Locating a crystal with a given formation energy among crystals that contain ytterbium

The search is among 11 crystals that contain ytterbium. The target is a formation energy of -2.31 eV/atom, within 0.07 eV/atom. Calculations are made singly, with PBE in VASP. The table below gives the known mean atomic mass of every candidate.

| candidate | structure | mean atomic mass (u) |
|---|---|---|
| Yb4S3O | Pm-3m | 101 |
| YbMnO2 | R-3m | 65 |
| BaYbPBr | R3m | 105 |
| BaYbPI | R3m | 117 |
| YbPbTe2 | R-3m | 159 |
| BaYbPCl | R3m | 94 |
| YbMnReSb2 | P3m1 | 132 |
| YbBiSb | Amm2 | 168 |
| YbLaTi2O6 | P4/mmm | 50 |
| YbZnS2 | R-3m | 76 |
| YbPdBi | half-Heusler | 163 |

Earlier results for crystals that contain ytterbium show that those with a higher mean atomic mass mostly have a higher formation energy. This is used to guide the choice.

1. The first choice is YbPdBi, with a result of -0.79 eV/atom.
2. The result is too high. A lower mean atomic mass is therefore sought. BaYbPCl is chosen (94 u), and it gives -1.66 eV/atom.
3. Too high a value is found. Next comes YbMnO2, whose mean atomic mass is lower, at 65 u. The result is -2.33 eV/atom.

With this crystal, the search is complete after three runs.